## Searching crystals of space group I-42m that contain oxygen for a target lattice parameter c

Among 9 crystals of space group I-42m that contain oxygen, we seek one whose lattice parameter c is 8.1753 Å, to within 0.1000 Å. Runs in SIESTA with vdW-DF-cx give the lattice parameter c candidate by candidate. The mean atomic mass of each candidate, known beforehand, appears below.

| candidate | mean atomic mass (u) |
|---|---|
| Rb3TaO8 | 47.11 |
| Cs3TaO8 | 58.97 |
| ZrHf3O8 | 62.89 |
| Hf3TiO8 | 59.28 |
| SrCaSn2O6 | 46.11 |
| K3NbO8 | 28.18 |
| TiSn3O8 | 44.33 |
| SrCaPb2O6 | 63.81 |
| K3TaO8 | 35.52 |

Earlier results for crystals of space group I-42m that contain oxygen show a trend: the mean atomic masses and lattice parameters c mostly rise together. This trend steers the choice of the next candidate.

The first calculation treats Rb3TaO8 and yields 7.9909 Å.

The result falls short of the target. We move to a higher mean atomic mass and pick Cs3TaO8 (58.97 u), which gives 8.2099 Å.

The result matches the target of 8.1753 Å within the tolerance. This is the crystal the search looks for.